Finding a target minimum direct gap among crystals that contain magnesium

The goal is a crystal with a minimum direct gap of 2.14 eV. A deviation of up to 0.10 eV is accepted. There are 12 crystals that contain magnesium to choose from. We calculate them one by one with PBEsol in VASP 6.6.1. The table below gives the known mean atomic mass of each candidate.

\begin{tabular}{lrr}
\hline
candidate & structure & mean atomic mass (u) \\
\hline
MgS & P4\_2/mnm & 28 \\
Mg3CdS4 & P3m1 & 39 \\
Mg2ZrGeO6 & Pmm2 & 31 \\
Mg2CdO3 & P3m1 & 35 \\
KYMgN2 & P-4m2 & 36 \\
MgO2 & R-3m & 19 \\
Mg2Cd4Te5Se & Pmm2 & 101 \\
MgHgW2O8 & P2 & 60 \\
MgAl2Se4 & spinel & 56 \\
MgPb2S3 & P-3m1 & 89 \\
Mg3H3N & Pm-3m & 13 \\
Mg3ZnF8 & Pmmm & 24 \\
\hline
\end{tabular}

In earlier results for crystals that contain magnesium, the mean atomic mass and the minimum direct gap mostly move in opposite directions. A higher mean atomic mass thus points to a smaller minimum direct gap. This guides the choice. The search begins with Mg3H3N, which gives a minimum direct gap of 3.50 eV. This is too high. So a crystal with a higher mean atomic mass is next: Mg3CdS4, with a mean atomic mass of 39 u. It gives 2.21 eV. This meets the target of 2.14 eV, so the search ends here.